Question: at which strain along [100] under uniaxial stress does the volume per atom of WSi2 (I4/mmm) reach 13.243 Å³, within 0.010 Å³? Answered with LAK calculations in VASP. Calculations can be done at -3, -2, -1 and 0 % only.

The first run, at -2 %, gives 13.325 Å³. The last result is too high, and stretching a crystal usually gives it more volume. The next run therefore uses -3 % and gives 13.241 Å³.

This meets the target within the tolerance, and no further runs are needed. By interpolation, 13.243 Å³ exactly would fall at about -2.98 %.